## Which of the crystals that contain indium has the transverse speed of sound we want

Here is how I searched the 13 crystals that contain indium for one with a transverse speed of sound of 2.70 km/s, to within 0.05 km/s. Each transverse speed of sound was calculated separately with PET-OMat-S in UPET 0.3.1.

The mean atomic mass, which did not need calculating, is given for each candidate in the table below.

\begin{tabular}{lr}
\hline
candidate & mean atomic mass (u) \\
\hline
Zn3InSe3S (P4/mmm) & 72.49 \\
Al5In3Au4 (P-42m) & 105.60 \\
AlGaIn2Sb4 (R3m) & 101.67 \\
GaIn4P5 (Imm2) & 68.39 \\
In8P3N5 (P3m1) & 67.59 \\
In4SbAsP2 (Pmm2) & 89.74 \\
GaInO3 (P6\_3/mmc) & 46.51 \\
In2CdSnAs3P (Cm) & 89.56 \\
InAs (Pmmn) & 94.87 \\
In2Pt (antifluorite) & 141.57 \\
InCuAu2 (I4/mmm) & 143.08 \\
Zr2InCdNi (Cmmm) & 93.67 \\
In3NiPd (P3m1) & 101.91 \\
\hline
\end{tabular}

Since earlier results for crystals that contain indium show that a higher mean atomic mass mostly comes with a lower transverse speed of sound, I let this guide the choice. The search began with In3NiPd, at 2.10 km/s. The value fell short, so I went on to GaIn4P5, whose mean atomic mass of 68.39 u is lower. It came out at 2.73 km/s. That makes this crystal the one being looked for, and the search stops here.